Calculations with PBE in GPAW are carried out at several settings of pressure in order to determine where the volume per atom of TiNbSiC (P4/mmm) reaches 13.48 Å³, within 0.02 Å³. Runs can be carried out at 0, 1.5, 3 and 4.5 GPa only.

An initial calculation at 0 GPa yields 13.70 Å³.

With the value too high, the relation that pressure lowers the volume per atom determines the side on which to continue. The run at 1.5 GPa returns 13.58 Å³.

The straight line through the two latest results crosses the target at about 2.8 GPa. Accordingly, the next run is made at 3 GPa, the closest available setting. It gives 13.48 Å³.

With 13.48 Å³ at 3 GPa, the target is reached, and no further runs are required.